A substitution energy of 3.73 eV, within 0.10 eV, is looked for among 13 zinc-doped crystals. Candidates are calculated singly with MACE-MPA-0 in MACE. From earlier calculations, the following values of change in volume per atom are available for the candidates:

```
candidate    crystal structure                      defect  change in volume (%)
CaCu2SnSe4                 I-4  Zn-doped, cell of 32 atoms                  1.08
Ru                         fcc  Zn-doped, cell of 27 atoms                  0.03
Al3GaIn2N6                P3m1  Zn-doped, cell of 48 atoms                 −0.05
Al2Cu                   I4/mcm  Zn-doped, cell of 24 atoms                 −0.21
Al3CoNi2                 P-3m1  Zn-doped, cell of 36 atoms                  1.18
AlInCu2O4                 R-3m  Zn-doped, cell of 32 atoms                  2.72
GaInSbP                    R3m  Zn-doped, cell of 28 atoms                 −1.14
ScAl2GaO6                   R3  Zn-doped, cell of 40 atoms                  2.13
AlIn3BiSb3                 R3m  Zn-doped, cell of 32 atoms                 −0.20
Al5InSb6                  C222  Zn-doped, cell of 24 atoms                  0.20
Zr2InC                P6_3/mmc  Zn-doped, cell of 32 atoms                 −0.69
AlGa3In4N8                P3m1  Zn-doped, cell of 48 atoms                 −1.10
Al3Ga3SbAs5               P3m1  Zn-doped, cell of 48 atoms                  0.61
```

The candidates were chosen with the help of a trend seen in earlier results for zinc-doped crystals: where the change in volume per atom is larger, the substitution energy is mostly higher as well.

Zn-doped Al3CoNi2 is calculated first, and its substitution energy comes out as 1.28 eV. The value lies below the target, and a candidate with a larger change in volume per atom is taken: Zn-doped AlInCu2O4 (2.72 %), which gives 3.72 eV. This crystal matches the target of 3.73 eV within the tolerance and is taken as the result of the search.